**Target band gap of SrCaPI (Pmm2): scan over pressure**

At which pressure does the band gap of SrCaPI (Pmm2) come to 1.14 eV, within 0.01 eV? Runs with rSCAN in GPAW 26.7.0 were made to find out. Before these calculations, the structures had been relaxed with PBEsol. The set of settings was fixed in advance at 0, 1.5, 3 and 4.5 GPa, so runs could be made at these values only.

The search began at 0 GPa, which gave 1.07 eV.

With the first run already at the end of the available settings and its result too low, only one side was left to search. The run at 3 GPa followed and gave 1.17 eV.

From the last two runs, a linear estimate pointed to about 2.1 GPa. At 1.5 GPa, the nearest setting available, the result was 1.13 eV.

This was close enough to 1.14 eV, and the search was closed after three runs.